For Ge (P6_3/mmc), the share of Ge replaced by C is to be found at which the lattice parameter c equals 4.99 Å to within 0.10 Å. The question is answered by calculations with LDA, using VASP. No settings other than 0, 25, 62.5, 87.5 and 100 % were considered in the calculations.

At 25 %, the first run yields 6.00 Å.

This is too high, and the direction cannot be told from one run, so a second run is made at 0 %, giving 6.57 Å.

The last two runs, joined by a straight line, place the target at about 69 %. At 62.5 %, the nearest setting available, 5.04 Å is obtained.

The deviation from the target is within the tolerance. The search was therefore closed.